For CdZnS2 (P3m1), we search for the biaxial strain in the (0001) plane that gives a mean nearest-neighbour distance of 2.368 Å, within 0.001 Å. Each run uses r2SCAN in the unnamed plane-wave code. We pick the answer from -4.5, -3, -1.5 and 0 %, because those are the only settings we can run.

We begin with 0 %, which gives 2.398 Å. With the value too high, we turn to -3 %, because stretching a crystal usually moves its atoms apart. This run gives 2.378 Å. From the last two runs, a linear estimate gives about -4.5 %. The nearest setting we can use is -4.5 %, and it gives 2.369 Å. That is within the tolerance, so no further runs are needed.